Search among crystals of space group P-6m2 for a given Fermi velocity

The question is which of 11 crystals of space group P-6m2 has a Fermi velocity of 5.053 ×10⁵ m/s, within 0.200 ×10⁵ m/s. The Fermi velocity is calculated for one candidate at a time with vdW-DF-cx in VASP.

Each candidate's mean atomic mass, known beforehand, appears in the table below.

| candidate | mean atomic mass (u) |
|---|---|
| Ag2AuSn | 132.9 |
| Cu2AgSn | 88.4 |
| ZnSiN2 | 30.4 |
| AgAu2Sn | 155.1 |
| ZnSnN2 | 53.0 |
| TaMoN2 | 76.2 |
| Pd2SnBi | 135.1 |
| Pd2BiSb | 135.9 |
| Pd2BiAs | 124.2 |
| AgPd2Sn | 109.9 |
| TiTaN2 | 64.2 |

Among crystals of space group P-6m2, a higher mean atomic mass has mostly gone with a higher Fermi velocity in earlier results. The choice of candidates follows this trend. The first candidate is Pd2BiSb, with a Fermi velocity of 8.444 ×10⁵ m/s. Since the result is above the target, the next candidate has a lower mean atomic mass. The choice is Cu2AgSn (88.4 u), which gives 8.918 ×10⁵ m/s. The result for Cu2AgSn moved away from the target, against the rule of thumb, so the mean atomic mass is not all that counts. The search continues. With the result too high, ZnSiN2 is chosen for its lower mean atomic mass of 30.4 u. It yields 5.046 ×10⁵ m/s. Thus the crystal being looked for is found after three runs.